**Using biaxial strain in the (11-20) plane to steer La2O3 (P-3m1) toward a chosen minimum optical phonon frequency**

The aim is to find the biaxial strain in the (11-20) plane at which La2O3 (P-3m1) has a minimum optical phonon frequency of 99 cm⁻¹, to within 1 cm⁻¹. The runs use PBEsol in VASP 6.6.1. We can only run the calculations at -2, -1, 0, +1 and +2 %.

The first run, at 0 %, gives 104 cm⁻¹. That is too high. One run does not show which way to go, so a second run follows at -2 %. It gives 108 cm⁻¹. Following a straight line through the two latest results, the target should lie near +2.5 %. The run at +2 %, the nearest setting, gives 99 cm⁻¹. The result matches the target within the tolerance, so we stop here.